### A crystal with a prescribed band gap from among crystals of space group P2 that contain sulfur

Which of 8 crystals of space group P2 that contain sulfur reaches a band gap of 3.1 eV, within 0.1 eV? To answer this, I computed the band gap of one candidate at a time with r2SCAN in GPAW. Earlier calculations provide the formation energy for each of the candidates. These values are collected in the table below.

| candidate | formation energy (eV/atom) |
|---|---|
| Hg6TeSe3S2 | -0.21 |
| ZrSnTeS3 | -0.82 |
| AlCuMo2S8 | -0.51 |
| ZrWSn2Se4S4 | -0.72 |
| Zn6TeSe3S2 | -0.65 |
| Mg3ZnBe2Cd2S8 | -1.22 |
| ZnCd5SeS5 | -0.83 |
| Cd6TeSe3S2 | -0.64 |

The choice of candidates was guided by earlier results for crystals of space group P2 that contain sulfur, in which a higher formation energy was mostly accompanied by a smaller band gap.

My first calculation was for Cd6TeSe3S2, giving 0.5 eV.

With the result too low, I selected ZnCd5SeS5, which has a lower formation energy of -0.83 eV/atom. It yielded 1.5 eV.

A straight line through the last two results puts the target at a formation energy of about -1.13 eV/atom. Of the remaining candidates, Mg3ZnBe2Cd2S8 comes closest, at -1.22 eV/atom, and it gave 3.2 eV.

This matches the target of 3.1 eV within the tolerance, so the search ended here after three runs.